**Search over pressure for a prescribed volume per atom of Al2Au (antifluorite)**

At which pressure does the volume per atom of Al2Au (antifluorite) come to 17.34 Å³ within 0.04 Å³? This was determined from a series of rSCAN calculations performed with GPAW 26.7.0. Runs are available at 0, 1.5, 3 and 6 GPa and at no other settings.

The initial setting of 0 GPa results in 18.17 Å³. Because pressure lowers the volume per atom, a result that is too high points towards 1.5 GPa. The calculation at that setting gives 17.94 Å³.

A linear estimate based on the last two points places the target near 5.4 GPa. We therefore ran at 6 GPa, the closest setting available, and obtained 17.35 Å³. This meets the target within the tolerance, and the search is therefore complete.